At which biaxial strain in the (001) plane does the volume per atom of MnCrTe2 (Pnnm) come to 19.10 Å³, within 0.03 Å³? We answer this with LDA calculations in GPAW. We can only run the calculation at -0.75, 0, +0.75 and +1.5 %.

We start at 0 %, which gives 18.92 Å³. With the value too low at this point, the physics helps: stretching a crystal usually gives it more volume. Following that, the next setting is +0.75 %, which gave 19.10 Å³. The run at +0.75 % gives 19.10 Å³, which meets the target. The search took two runs.